# Which of the crystals of space group C2/m that contain tellurium has the wanted band gap

Among 10 crystals of space group C2/m that contain tellurium, one with a band gap of 0.353 eV, within 0.040 eV, is wanted. Calculations with r2SCAN in VASP 6.6.1 treat one candidate at a time. Earlier calculations give the formation energy of every candidate. These values are collected in the following table.

| candidate | formation energy (eV/atom) |
|---|---|
| CdPb4Te5 | −0.482 |
| SrCa2Te3 | −1.954 |
| Ge3Te2Se | −0.034 |
| Pb4Te3Se | −0.546 |
| BiSbTe4 | −0.055 |
| Sn4Te3Se | −0.292 |
| Cu3BiTe4 | −0.014 |
| GeSn4PbTe6 | −0.249 |
| Pb8TeSe7 | −0.653 |
| Ge4Te3Se | −0.023 |

Among crystals of space group C2/m that contain tellurium, a higher formation energy has in earlier results mostly gone together with a smaller band gap. The search draws on this tendency.

The first candidate is Pb4Te3Se. Its band gap comes out as 0.994 eV. This is too high, so a crystal with a higher formation energy comes next. It is Cu3BiTe4, with a formation energy of −0.014 eV/atom, and it gives 0.000 eV. The last two results define a straight line. It reaches the target at a formation energy of roughly −0.203 eV/atom, so GeSn4PbTe6, at −0.249 eV/atom, is next. Its value is 0.349 eV. The tolerance is satisfied. The search ends with this crystal.